# How the share of S replaced by Se sets the volume per atom of PbS2 (Fd-3m)

In this example, the question is at which share of S replaced by Se the volume per atom of PbS2 (Fd-3m) reaches 28.9 Å³, within 0.1 Å³. To answer it, we run calculations with PET-OMat-S in UPET 0.3.1. For this question, the allowed settings are 0, 37.5, 62.5, 75 and 100 %. A run at any other setting is not possible.

As a first run, we take 37.5 %. This gives 28.3 Å³.

Too low so far. One run is not enough to tell the direction, so the next calculation is at 62.5 %, giving 28.9 Å³.

We are now within the tolerance, which ends the search after two runs.